**Crystal selection by mean nearest-neighbour distance among crystals of space group I422**

Target: mean nearest-neighbour distance of 2.523 Å, tolerance 0.020 Å. Candidates: 8 crystals of space group I422. Method: LDA. Program: VASP. Calculations are made one candidate at a time. Each candidate is listed with its mean atomic mass, which does not need to be calculated.

| candidate | mean atomic mass (u) |
|---|---|
| Al4CuRh | 46 |
| CoAuPb4 | 181 |
| Al4CuAg | 47 |
| Al4CoCu | 38 |
| Al4CuPt | 61 |
| CsKH2F4 | 31 |
| ZnAl4Pt | 61 |
| GaIn3Te4 | 116 |

Selection rule, valid for crystals of space group I422: a higher mean atomic mass mostly indicates a larger mean nearest-neighbour distance, according to earlier results.

The search begins with Al4CuPt, which gives 2.546 Å.

Since the value exceeds the target, the search moves to a lower mean atomic mass. Al4CuAg, at 47 u, gives 2.583 Å.

The result for Al4CuAg moved away from the target, contrary to the rule of thumb. Mean atomic mass therefore does not determine the outcome alone. The search continues. To lower the result, Al4CoCu is chosen, whose mean atomic mass is lower (38 u). Its value is 2.448 Å.

Below target. Selecting a higher mean atomic mass: Al4CuRh, mean atomic mass 46 u, result 2.521 Å.

The value lies within the tolerance around the target of 2.523 Å, so this crystal is the one sought.